Among 11 crystals that contain oxygen, I searched for a Young's modulus of 54.6 GPa within 6.0 GPa, running PET-OMat-S in UPET 0.3.1 for one candidate at a time.

Earlier calculations give the following volumes per atom for the candidates:

| candidate | structure | volume per atom (Å³) |
|---|---|---|
| WSnO5 | Cc | 12.644 |
| Ba2La2CuO6 | I4/mmm | 17.555 |
| Mg4SiGeO8 | P3m1 | 11.092 |
| Ba2MgHgO4 | P4/mmm | 19.384 |
| Al2FeRuO6 | R3 | 9.874 |
| TaIrO4 | P2_1/c | 11.645 |
| Sr2HfMnO6 | I4/m | 12.600 |
| Li2NbVO6 | R3 | 10.429 |
| TiTa3O8 | P2/m | 11.721 |
| CdO | rock salt | 13.691 |
| NaFeBi2O6 | R3 | 14.063 |

The choice is guided by earlier results for crystals that contain oxygen, where a larger volume per atom mostly came with a lower Young's modulus.

First candidate: TaIrO4, with a Young's modulus of 260.2 GPa. Too high, so next a crystal with a larger volume per atom: Ba2MgHgO4 (19.384 Å³), which gives 54.3 GPa. This crystal meets the target within the tolerance. Total: two runs.